Among 8 crystals of space group C2/m that contain tellurium, one with a bulk modulus of 38.39 GPa, within 1.00 GPa, is sought. Each candidate gets a separate PET-MAD-S 1.6 calculation in UPET.

From earlier calculations, the candidates have the following volumes per atom:

| candidate | volume per atom (Å³) |
|---|---|
| AlGaTe3 | 29.1 |
| Hg8Te4Se3S | 25.8 |
| K2BiSbTe4 | 36.7 |
| Sn5PbTe6 | 33.0 |
| Cd6Te3Se2S | 25.0 |
| Sn8Te4Se3S | 29.5 |
| GeSnBi2Sb2Te8 | 31.6 |
| Zn2Pb3Te4Se | 32.4 |

Among crystals of space group C2/m that contain tellurium, earlier results link a larger volume per atom to a lower bulk modulus in most cases. The search uses this.

The first candidate is Cd6Te3Se2S, with a bulk modulus of 58.57 GPa.

This is too high, so the next candidate has a larger volume per atom: GeSnBi2Sb2Te8, at 31.6 Å³. It gives 42.96 GPa.

A straight line through the last two results puts the target at a volume per atom of about 33.5 Å³. Of the remaining candidates, Sn5PbTe6 comes nearest, at 33.0 Å³, and gives 37.94 GPa.

This is the crystal the search was looking for.